This search targets a mean nearest-neighbour distance of 2.5559 Å (within 0.0020 Å) for GdAl8Fe4 (I4/mmm), varying the biaxial strain in the (001) plane. All runs use PBEsol in the unnamed plane-wave code. Runs can be performed at -2.4, -1.6, -0.8 and 0 %, but not at any intermediate setting.

We start at 0 %, which gives 2.5629 Å.
Given that stretching a crystal usually moves its atoms apart, we step from a result that is too high to −1.6 %. There we find 2.5403 Å.
Fitting a straight line to the last two runs gives about −0.50 %. Running at −0.8 %, the nearest setting, yields 2.5547 Å.
The result falls within the tolerance, and no further runs are needed.